The objective was a lattice parameter a of 4.2855 Å (tolerance 0.0010 Å) for HfGe2Sn (R3m), adjusted through the share of Ge replaced by As. Runs were done in the unnamed plane-wave code with r2SCAN. Runs were possible only at 0, 7.14, 12.5 and 25 %.

A first calculation at 12.5 % returned 4.2949 Å.

The first value was above the target. A probe at 7.14 % was made next and yielded 4.3026 Å.

A straight-line estimate through the last two results gave roughly 19.0 %. Rounded to the nearest available setting, 25 %, this yielded 4.2851 Å.

The tolerance was met, and the search ended here.